## Crystals of four elements: search for a crystal with the required Debye temperature

Among 9 crystals of four elements, a crystal with a Debye temperature of 847 K (tolerance 20 K) was sought. Each candidate was calculated in turn with GFN1-xTB in tblite. The mean nearest-neighbour distance of each candidate was already known from earlier calculations and is listed below.

```
candidate          mean nearest-neighbour distance (Å)
Al2Ga4As3P3 (Cm)                                 2.419
Al4SbAsP2 (I-4)                                  2.394
GaB3P2N2 (Cm)                                    1.769
Al4AsP2N (Pm)                                    2.208
Al2Ga3InP6 (Cm)                                  2.414
Al3Ga3As4P2 (P1)                                 2.403
Ga3InAs2P2 (Pm)                                  2.442
Nb2Mo2Se3S3 (Pm)                                 2.520
TiSi4GeN8 (F-43m)                                1.911
```

Previous results for crystals of four elements had shown that a larger mean nearest-neighbour distance was mostly accompanied by a lower Debye temperature, and the next pick was based on this.

1. The search started with Al2Ga4As3P3, which gave 340 K.
2. The value was below the target. TiSi4GeN8 followed, with a smaller mean nearest-neighbour distance of 1.911 Å, and yielded 858 K.

This crystal satisfied the criterion, and the search was closed.